## Finding the pressure that gives TiB2 (P6/mmm) a target transverse speed of sound

For TiB2 (P6/mmm), the pressure is varied until the transverse speed of sound reaches 7.831 km/s within 0.007 km/s. All runs use PBEsol in VASP 6.6.1. Only the settings 0, 2.5, 5 and 7.5 GPa are supported for runs.

Starting at 0 GPa, the run returns 7.681 km/s. Only settings on one side of the first run remain, since that run sat at the end of the range and fell below the target. Running 5 GPa gives 7.782 km/s.

The linear estimate from the last two runs is about 7.4 GPa. The run at 7.5 GPa, the closest available setting, gives 7.830 km/s. With this result inside the tolerance, the workflow finishes after three runs.